Which share of Ca replaced by Pb brings the linear thermal expansion coefficient at 300 K of CaF2 (fluorite) to 19.6 ×10⁻⁶/K, within 0.4 ×10⁻⁶/K? PBEsol calculations in VASP are made at several settings to find out. The available settings are limited to 0, 25, 50, 75 and 100 %.

Starting at 50 % gives a value of 21.3 ×10⁻⁶/K. Too high, but the direction is not yet known, so the next run is at 75 %. It gives 23.0 ×10⁻⁶/K. A linear estimate from the last two results puts the target near 25 %. The closest setting is 25 %, which gives 19.7 ×10⁻⁶/K. The value is close enough to the target, so no further run is needed. The search took three runs.